# Finding the strain along [111] under uniaxial stress at which Mg2PdPt (Heusler) reaches a target transverse strain

For Mg2PdPt (Heusler), we look for the strain along [111] under uniaxial stress that brings the transverse strain to 0.22 %, within 0.02 %. The runs are done with PBE in VASP. Runs can only be done at -1, -0.5, +0.5 and +1 %. Nothing in between is available.

We start at +0.5 % and obtain −0.11 %. The value so far is too low. Since a crystal that is stretched in one direction usually shrinks across it, the next run moves to −1 %, which gives 0.23 %. This meets the tolerance, which ends the search after two runs.